### Screening crystals that contain selenium for a target volume per atom

The aim of this numerical experiment is to find, among 8 crystals that contain selenium, one whose volume per atom is 13.1 Å³ within 0.3 Å³. The volume per atom is calculated with PBEsol+D3 in SIESTA, one candidate at a time. To guide the search, we use the mean atomic mass, which is known for each candidate and is shown below.

```
candidate   structure  mean atomic mass (u)
Zn3CdSe2S2       Cmm2                    66
Mg3Zn3SeO5        R32                    36
ZnBi2Se4         R-3m                   114
LiInSe2          R-3m                    70
Al4Se3S          P3m1                    47
Na3CaLuSe4      P-43m                    67
BiSbTeSe2         R3m                   123
Hg5TeSe4        I-4m2                   145
```

Since earlier results for crystals that contain selenium show a larger volume per atom mostly accompanying a higher mean atomic mass, this relation serves as a guide in the search. For ZnBi2Se4, with which the search opens, the result is 24.8 Å³. Since the result lies above the target, we turn to a crystal with a lower mean atomic mass, namely Mg3Zn3SeO5 at 36 u. It gives 12.9 Å³. Since the value falls inside the tolerance, the search ends here with this crystal as the one sought.